The task was to identify which of 12 crystals that contain magnesium has an effective electron mass of 0.298 mₑ within 0.010 mₑ. The effective electron mass was computed successively for individual candidates with SCAN in VASP. The minimum direct gap of each candidate, known from earlier calculations, is listed in the following table.

```
candidate  structure  minimum direct gap (eV)
Mg4SiSnO8      F-43m                    3.915
MgSb2O6      P-42_1m                    0.674
LaYMgO4         I4mm                    3.311
LaMgScO4        I4mm                    3.354
Mg2PCl          P3m1                    2.351
Mg4HfSiO8      F-43m                    5.276
BaMgC4          Cmmm                    2.622
LaLuMgO4        I4mm                    3.447
Mg3SeS2        P-6m2                    2.946
MgSe       rock salt                    3.436
NaMgCuTe2      P-4m2                    1.434
MgCd2S3         Imm2                    2.196
```

The choice of candidates was guided by earlier results for crystals that contain magnesium, in which a larger minimum direct gap mostly goes with a larger effective electron mass.

For BaMgC4, the first candidate, the calculation yields 0.538 mₑ. With the value above the target, the search moved to MgSb2O6, a crystal with a smaller minimum direct gap (0.674 eV), which gives 0.242 mₑ. Linear estimation from the two most recent results points to a minimum direct gap of about 1.043 eV. Among the remaining crystals, NaMgCuTe2, with 1.434 eV, is closest and gave 0.152 mₑ. Contrary to the rule of thumb, the result for NaMgCuTe2 moved away from the target, indicating that the minimum direct gap is not the only factor. As the result falls short of the target, we turned to a crystal with a larger minimum direct gap, namely Mg2PCl (2.351 eV), which yields 0.305 mₑ. As this value matches the target within the tolerance, the search ends with this crystal, after four runs in total.